At which pressure does the mean nearest-neighbour distance of Ta2O5 (I4/mmm) reach 1.8840 Å, within 0.0010 Å? Runs with PET-OMAD-S in UPET 0.3.1 answer this. Runs are restricted to 0, 1.5, 3, 4.5 and 6 GPa, and the search is confined to these settings.

Starting at 0 GPa, the result is 1.9079 Å.

It is known that pressure usually brings the atoms closer together. Because the current value is too high, the next run used 1.5 GPa and obtained 1.9016 Å.

The last two runs, joined by a straight line, point to about 5.7 GPa. At 6 GPa, the nearest available setting, the result is 1.8843 Å.

This is within the tolerance. The search is complete after three runs.

The following table gathers these runs in the order in which they were made.

```
pressure (GPa)  mean nearest-neighbour distance (Å)
0                                            1.9079
1.5                                          1.9016
6                                            1.8843
```